Calculations with PBEsol, done in the unnamed plane-wave code, are used to find the biaxial strain in the (0001) plane at which the density of Zr2HfTi2N5 (R3m) comes to 7.989 g/cm³, within a tolerance of 0.010 g/cm³. For reference, the available settings are 0, +0.8, +1.6 and +2.4 %, and no others.

We begin at +2.4 %, which gives 7.918 g/cm³. The current value is too low. From physics, stretching a crystal usually lowers its density, so the search steps to +0.8 %. This gives 8.066 g/cm³. A linear estimate from the last two runs puts the target near +1.63 %. The closest setting that can be used is +1.6 %, and it gives 7.992 g/cm³. This lies within the tolerance, so the search ends after three runs.